This study searches among 11 films with (10-10) faces for one with a surface energy of 0.840 J/m², to within 0.060 J/m², calculating candidates one by one with PBE in VASP. The table below gives the mean nearest-neighbour distance of each candidate, taken from earlier calculations.

| candidate | crystal structure | film | mean nearest-neighbour distance (Å) |
|---|---|---|---|
| ZrHf2C3(10-10) | P-3m1 | 8.6 Å | 2.196 |
| Na2AgSn(10-10) | P6_3/mmc | 4.2 Å | 2.930 |
| TaCu(10-10) | R-3m | 4.0 Å | 2.591 |
| FeNi(10-10) | R-3m | 3.6 Å | 2.408 |
| GaP(10-10) | wurtzite | 13.5 Å | 2.348 |
| CoPt(10-10) | R-3m | 3.9 Å | 2.488 |
| CuSn(10-10) | NiAs type | 14.2 Å | 2.606 |
| Pt(10-10) | hcp | 7.2 Å | 2.755 |
| BN(10-10) | wurtzite | 11.1 Å | 1.516 |
| Al(10-10) | P6_3/mmc | 9.9 Å | 2.834 |
| ScAl2Ga3N6(10-10) | P31m | 9.8 Å | 1.891 |

In earlier results for films with (10-10) faces, candidates with a larger mean nearest-neighbour distance have mostly had a lower surface energy. This is used here to narrow the choice.

We begin with ZrHf2C3(10-10), for which the calculation gives 3.858 J/m². Since the last result is too high, Na2AgSn(10-10) is chosen next for its larger mean nearest-neighbour distance of 2.930 Å. The calculation gives 0.421 J/m². A straight line through the last two results puts the target at a mean nearest-neighbour distance of about 2.841 Å. Of the candidates left, Al(10-10) (2.834 Å) comes nearest, and it gave 0.862 J/m². This crystal meets the requirement, and the search is complete after three runs.